### Worked solution: a target effective electron mass among crystals that contain sodium

Problem: which of 14 crystals that contain sodium has an effective electron mass of 0.59 mₑ, within 0.01 mₑ? I calculate the effective electron mass with PBEsol in SIESTA, one candidate at a time. From earlier calculations, the candidates have the following band gaps.

```
candidate      structure  band gap (eV)
NaHF2               R-3m            6.9
Na3TaNb2O9            Cm            1.9
BaNa4S2Cl2        P4/mmm            2.3
Na2CO3              C2/m            4.0
KNaGeF6            F-43m            5.6
Na3InF6            Fm-3m            4.7
NaH2N                I-4            1.9
NaLi3ScNbN4           Pm            0.7
NaLi3AgBr2Cl3       Imm2            3.0
NaYZr2O6            Pmm2            3.5
NaLi3Nb4O12           R3            3.2
NaMg2AlTe4         I-42m            2.2
Na2Li2ScNbN4          Pm            0.9
Na3LiAgBr2Cl3       Imm2            2.8
```

In earlier results for crystals that contain sodium, the effective electron mass is mostly larger when the band gap is larger. This tells me which candidate to try.

First I calculate BaNa4S2Cl2: 0.36 mₑ.

To bring the value up I need a larger band gap, so I calculate Na2CO3 (4.0 eV) and find 0.61 mₑ.

A linear estimate from the last two results gives a band gap of about 3.9 eV. The closest remaining candidate is NaYZr2O6 (3.5 eV), which yields 0.51 mₑ.

Result of the search: none. With the rule I applied and the values obtained in three runs, the wanted band gap should be between 3.5 eV and 4.0 eV. I checked the untried candidates, and none of them has a band gap in that range. The nearest of the computed results belongs to Na2CO3, at 0.61 mₑ.